Determination of the strain along [001] under uniaxial stress at which HfC (rock salt) attains a specified volume per atom

Calculations with PBEsol, carried out in VASP, were used to determine the strain along [001] under uniaxial stress at which the volume per atom of HfC (rock salt) equals 11.95 Å³ within 0.03 Å³. The search is restricted to the computed settings, namely -3, -1.5, 0, +1.5 and +3 %.

The first run, at 0 %, gives 12.21 Å³. As stretching a crystal usually gives it more volume, and the value obtained so far was too high, the search continued with −3 %. The result was 11.96 Å³. With this result the target of 11.95 Å³ is met within the tolerance, and the search ends.